# Which of the crystals of three elements has the Debye temperature we want

Which of 9 crystals of three elements has a Debye temperature of 546.3 K, to within 10.0 K? To find out, the Debye temperature is calculated for one candidate at a time with PET-OMAD-S in UPET. For each candidate, the volume per atom has already been calculated. Those values are as follows.

| candidate | volume per atom (Å³) |
|---|---|
| TiPdSi (Pnma) | 14.462 |
| Al3NiRu2 (P-3m1) | 12.619 |
| BaLaAl8 (Cmmm) | 21.724 |
| La3InN (Pm-3m) | 26.467 |
| ZrTiCu2 (Amm2) | 15.407 |
| TaNbTe8 (P422) | 28.767 |
| YScN2 (I4_1/amd) | 12.768 |
| HfMoSi (Fmmm) | 15.879 |
| Ag6RhIr (P-6m2) | 15.860 |

Among crystals of three elements, a larger volume per atom has usually gone together with a lower Debye temperature. That pattern steers the search. Beginning with TiPdSi, we obtain a Debye temperature of 472.1 K. The last result is too low. Going to a smaller volume per atom means Al3NiRu2, with 12.619 Å³, and its result is 545.5 K. This is the crystal being sought, so the search ends here.